### Longitudinal speed of sound among crystals of space group Cm

The candidates are 15 crystals of space group Cm. The goal is a longitudinal speed of sound of 5.237 km/s, within 0.200 km/s. We calculate the longitudinal speed of sound of one candidate after another, with MACE-MPA-0 in MACE.

Earlier calculations give the mean nearest-neighbour distance of each candidate. The table lists them.

```
candidate       mean nearest-neighbour distance (Å)
Ir8Si7Ge                                       2.42
Zn2Al3InO8                                     1.93
B4SbAsP2                                       2.03
CoNiCu                                         2.47
Zn5FeO6                                        2.01
Zn2CdHgS4                                      2.41
AlGaIn6Te7S                                    2.81
Y5ScAs3Te3                                     2.88
Si11Ge                                         2.37
Si18GeSn                                       2.38
Co7PtSiGe7                                     2.34
Ni3Sn2Sb2                                      2.62
Si7GeSn2                                       2.42
Tl3AsSe2S                                      2.66
Mg4ZnHg3Te6Se2                                 2.71
```

We choose by mean nearest-neighbour distance. For crystals of space group Cm, a larger mean nearest-neighbour distance has mostly gone with a lower longitudinal speed of sound.

Si18GeSn is calculated first. Its longitudinal speed of sound is 7.237 km/s. Too high. Next is Mg4ZnHg3Te6Se2, whose mean nearest-neighbour distance is larger (2.71 Å). The result is 3.235 km/s. A linear estimate from the last two results gives a mean nearest-neighbour distance of about 2.54 Å. The closest remaining candidate is CoNiCu (2.47 Å). Its result is 5.374 km/s. This crystal matches the target. The search ends.